## Tuning the lattice parameter c of TiSnPb2O6 (P4/mmm) by pressure

This section reports on a search for the pressure at which TiSnPb2O6 (P4/mmm) attains a lattice parameter c of 7.8645 Å, with a tolerance of 0.0070 Å. All runs use PET-MAD-S 1.6+D3(BJ) in UPET. Runs are possible at 0, 3, 6 and 12 GPa and at no other settings.

The initial run was made at 0 GPa and produced 7.9475 Å.

Because pressure usually shortens the lattice parameters, a value that is too high indicates which side of the range to pursue. The run at 6 GPa was chosen on that basis and yields 7.8685 Å. This lies within the tolerance of the target, and the search is concluded after two runs.